**Finding the biaxial strain in the (001) plane that gives W2MoSi6 (C222) the wanted volume per atom**

We want the biaxial strain in the (001) plane at which W2MoSi6 (C222) has a volume per atom of 13.60 Å³, give or take 0.02 Å³. I used PBEsol in GPAW to find it. The runs are limited to -0.75, 0, +0.75 and +1.5 %.

The first run, at 0 %, gives 13.33 Å³.

Right now the value is too low. Since stretching a crystal usually gives it more volume, I moved to +0.75 %. The value there is 13.46 Å³.

The linear estimate from the last two runs is about +1.56 %. I used +1.5 %, the closest setting, and got 13.60 Å³.

That result meets the target within the tolerance. No further runs are needed.